We look for the biaxial strain in the (001) plane that brings the minimum direct gap of Al4Sb3P (P-43m) to 0.910 eV within 0.010 eV, calculating with PW91 in Quantum ESPRESSO 7.5. Structural relaxation was not part of these runs. It had been done before, with PBEsol. Within this protocol, a run can be made at each of -3, -2, -1 and 0 %, and at no setting outside this list.

A first calculation at 0 % returns 0.997 eV. The value obtained at the extreme setting used first is too high. This leaves only the settings on one side to be examined, beginning with -2 %, for which the calculation gives 0.819 eV. A linear estimate from the last two points puts the target near -1.0 %, so the run is made at -1 %, the closest setting available, and gives 0.909 eV. The result lies close enough to the target of 0.910 eV, and the search stops after three runs.